Target: a transverse strain of 0.41 % for KFe2As2 (I4/mmm), within 0.04 %. Variable: strain along [100] under uniaxial stress. Method: PBEsol in VASP 6.6.1. Only the following settings are available: -1, -0.5, +0.5 and +1 %.

The search begins at +1 %, with a result of −0.40 %. Because a crystal that is stretched in one direction usually shrinks across it and the current value is too low, the next setting to try is +0.5 %. This yields −0.20 %.

The last two runs define a straight line. It hits the target near −1.02 %. The run at −1 %, the nearest setting, gives 0.41 %. This lies within the tolerance. The search ends.